### Screening of crystals that contain gold for a given density

This section searches 11 crystals that contain gold for a density of 13.8 g/cm³ ± 0.3 g/cm³. Calculations use MACE-MPA-0 in MACE, one candidate at a time. The candidates and their known mean atomic mass:

| candidate | structure | mean atomic mass (u) |
|---|---|---|
| AlAu | R-3m | 111.98 |
| AgAu | CsCl type | 152.42 |
| ScAuSi | half-Heusler | 90.00 |
| AuPt | R-3m | 196.03 |
| Al3Ni2Au3 | P4mm | 98.66 |
| Au3Pt3Mo2 | P4mm | 171.01 |
| CuAu | Pmmn | 130.26 |
| LaAuO3 | R-3c | 76.78 |
| Au2S | Pn-3m | 142.00 |
| ErCoAuB2 | I-4m2 | 88.96 |
| In3AgAu | C2 | 129.86 |

For crystals that contain gold, earlier results indicate that the density is mostly higher where the mean atomic mass is higher. Candidates are selected accordingly. For In3AgAu, the first candidate, the calculation gives 9.1 g/cm³. Too low. Next candidate with a higher mean atomic mass: Au3Pt3Mo2 (171.01 u), result 17.0 g/cm³. Fitting a straight line to the last two points gives a mean atomic mass of about 154.34 u. AgAu, at 152.42 u, is the nearest match left. It yields 13.9 g/cm³. The crystal sought has been found, after three runs.